## Biaxial strain in the (001) plane needed to reach a target volume per atom in AlGa2In3P6 (Cm)

For AlGa2In3P6 (Cm), the question is which biaxial strain in the (001) plane gives a volume per atom of 22.92 Å³, within 0.02 Å³. Calculations with PET-OMAD-S, run in UPET, are used to answer it. For this question, results exist at 0, +0.75, +1.5 and +2.25 % only.

The search starts at +1.5 %, and the value there is 23.07 Å³. The value so far is too high. Since stretching a crystal usually gives it more volume, the next setting to try is 0 %, which gives 22.75 Å³.

Drawing a straight line through the last two points gives about +0.80 % for the target. The nearest setting we can use is +0.75 %. It gives 22.91 Å³. Since this lies within the tolerance, the search is finished.